Question: at which strain along [1-100] under uniaxial stress does the transverse speed of sound of Li3N (P6_3/mmc) reach 5.007 km/s, within 0.020 km/s? Answered by calculations with PBEsol in Quantum ESPRESSO. Runs can be set up at -3, -1.5, 0, +1.5 and +3 %. Intermediate settings are not possible.

At -1.5 % the first run gives 5.345 km/s. Too high. One run does not show which way to go, so a second run at +1.5 %: 5.168 km/s. The last two runs, joined by a straight line, put the target near +4.2 %. At +3 %, the nearest setting, the result is 4.995 km/s. That meets the target 5.007 km/s within tolerance. Search stopped after three runs.